### Locating a crystal with a set formation energy among crystals that contain hafnium

Among 15 crystals that contain hafnium, a formation energy of −1.7537 eV/atom, within 0.1000 eV/atom, is sought. Each candidate is calculated in turn with r2SCAN in VASP.

For all candidates the mean atomic mass is known and listed below.

| candidate | structure | mean atomic mass (u) |
|---|---|---|
| Hf2TiVO8 | Cm | 48.65 |
| HfMoCN | R3m | 75.11 |
| HfTaNbC3 | Imm2 | 81.40 |
| HfTiO4 | Pmmm | 48.39 |
| HfTiPt2S8 | C2/m | 72.75 |
| Hf2Ta3C5 | C2/m | 95.99 |
| Zr3Hf | P-6m2 | 113.04 |
| ZrHf3O8 | P1 | 62.89 |
| HfSiO4 | P321 | 45.10 |
| HfSn2Pb3S9 | Cmmm | 88.40 |
| CaSc2HfO6 | P4/mmm | 40.45 |
| HfPtSi2 | Pmn2_1 | 107.44 |
| Zr3Hf2VN6 | C2 | 63.80 |
| HfTeH2O6 | R-3 | 40.41 |
| HfNbW2Si4 | Pmm2 | 93.93 |

For crystals that contain hafnium, earlier results link a higher mean atomic mass to a higher formation energy in most cases. The choice follows this rule. For CaSc2HfO6, the first candidate, the formation energy is −3.0723 eV/atom. The value falls short of the target, so the next candidate has a higher mean atomic mass. Zr3Hf2VN6, at 63.80 u, gives −1.8367 eV/atom. This meets the target within the tolerance, so the search ends here with this crystal.